# Tuning the mean nearest-neighbour distance of TiCo4W (F-43m) by biaxial strain in the (111) plane

Find the biaxial strain in the (111) plane at which TiCo4W (F-43m) has a mean nearest-neighbour distance of 2.469 Å, within 0.001 Å. The runs use MACE-MPA-0 in MACE. Only the settings 0, +0.75, +1.5 and +2.25 % can be used for runs.

Run 1, at 0 %, gives 2.483 Å. Since the first run sat at the end of the range and came out too high, the search can move in one direction only. Step: +0.75 %, giving 2.476 Å. By a straight line through the last two runs, the target lies at about +1.50 %. Running +1.5 %, the closest available, yields 2.469 Å. Close enough to 2.469 Å, within the tolerance. Done.